Searching crystals of two elements for a given band gap

Among 12 crystals of two elements, we look for one with a band gap within 0.30 eV of 1.27 eV. Calculations with r2SCAN in the unnamed plane-wave code are run for one candidate at a time. The mean atomic mass of every candidate is already known and is listed below.

| candidate | structure | mean atomic mass (u) |
|---|---|---|
| SiO2 | P3_121 | 20 |
| SrO | P4_2/mnm | 52 |
| ZrCl2 | R3m | 54 |
| TiSi3 | Cu3Au type | 33 |
| KF | Imm2 | 29 |
| WSi2 | Pnnm | 80 |
| GaN | I4mm | 42 |
| CoW | rock salt | 121 |
| SiO2 | Pn-3m | 20 |
| ZnO | NiAs type | 41 |
| AlFe | CsCl type | 41 |
| MoS2 | R-3m | 53 |

Among crystals of two elements, a higher mean atomic mass mostly goes with a smaller band gap, according to earlier results. We use this to choose the next candidate. We begin with SiO2 (Pn-3m). Its band gap comes out as 5.74 eV. This is too high, so the next candidate should have a higher mean atomic mass: ZrCl2, with 54 u. It gives 1.14 eV. Since this result lies within the tolerance, this crystal is the one sought.